Search among films that contain yttrium for a target ionisation energy

The target was an ionisation energy of 4.7 eV, within 0.1 eV, among 13 films that contain yttrium. Calculations used PBEsol in GPAW, one candidate at a time.

Earlier calculations had already given the band gap for every candidate. These values are shown in the table.

| candidate | crystal structure | film | band gap (eV) |
|---|---|---|---|
| LiYSi(10-10) | P-62m | 6.0 Å | 0.3 |
| Y2HfO5(001) | Cmcm | 10.8 Å | 3.2 |
| CaYAsS(110) | P4/mmm | 8.5 Å | 0.3 |
| Y2Al8O15(0001) | – | 11 Å, Y at the surface | 0.7 |
| YVO4(101) | I4_1/a | 13.7 Å | 2.9 |
| YNbSN2(11-20) | P-6m2 | 7.3 Å | 0.7 |
| YPO4(100) | – | 10 Å, O at the surface | 5.0 |
| LaLuY2O6(010) | – | 8 Å, Lu at the surface | 2.6 |
| YOF(0001) | R-3m | 18.8 Å | 4.7 |
| Y4SeC2S(11-20) | – | 7 Å, S at the surface | 0.8 |
| YSc2In2N5(010) | Immm | 4.7 Å | 1.0 |
| NaLiY2Se4(010) | C2/m | 4.1 Å | 2.7 |
| YIn2N3(010) | Immm | 9.6 Å | 0.5 |

Earlier data on films that contain yttrium linked a larger band gap with a higher ionisation energy in most cases. This relation, limited to films that contain yttrium, directed the search. Candidate 1, YVO4(101), gave an ionisation energy of 6.0 eV. The result lay above the target. The next candidate, YSc2In2N5(010), had a smaller band gap (1.0 eV) and gave 4.0 eV. Below target, so the search moved to a larger band gap: LaLuY2O6(010) (2.6 eV) gave 4.6 eV. This crystal met the target, so the search stopped here.